**AlInAsP (P3m1): the share of P replaced by Sb required for a specified shear modulus**

To locate the share of P replaced by Sb giving a shear modulus of 16.89 GPa (within 0.50 GPa) for AlInAsP (P3m1), a series of SevenNet-0 calculations was run in SevenNet 0.13.0. The grid of settings comprised 0, 33.3, 66.7 and 100 % only.

The initial setting was 33.3 %, giving 22.61 GPa. Since the value was above the target and one run gave no indication of direction, a second calculation was performed at 100 %, yielding 17.14 GPa. The result met the target of 16.89 GPa within the tolerance, so no further runs were made.